Setting the minimum direct gap of Si4SnC5 (P3m1) through the shear strain between [1-100] and [11-20]

The aim here is to find the shear strain between [1-100] and [11-20] at which Si4SnC5 (P3m1) has a minimum direct gap of 3.374 eV, within 0.009 eV, using HSE06@PBE calculations in GPAW. These calculations start from structures that had already been relaxed with PBE. No intermediate settings are available, as runs are limited to 0, +1.12, +2.25 and +3.38 %.

The search begins with a run at 0 %. The result is 3.402 eV. The first run used a setting at the end of the available range, and its result was too high. Only settings on one side therefore remain, and the next to try is +2.25 %, which gives 3.309 eV. A linear estimate from the last two results puts the target at roughly +0.7 %, so the next run is at +1.12 %. It gives 3.358 eV. No setting meets the tolerance. The target of 3.374 eV lies between the results for the neighbouring settings 0 % and +1.12 %, but neither is close enough. The nearer is +1.12 %, at 3.358 eV. A straight line between the two results reaches the target at about +0.7 %.